The aim here is to find the biaxial strain in the (001) plane at which C (diamond) has an in-plane stress of -40.33 GPa, within 4.00 GPa, using AIREBO calculations in LAMMPS. Only the settings -3, -1.5, +1.5 and +3 % are available for runs in this workflow.

At +3 %, the initial run yields 30.49 GPa. At this point the result is too high. It is known that more stretching needs more tensile stress, so the search moves to -1.5 %, obtaining -19.30 GPa. A straight line through the last two runs reaches the target at about -3.4 %. The nearest available setting is -3 %, which gives -40.61 GPa. As this falls within the tolerance, the search is complete after three runs.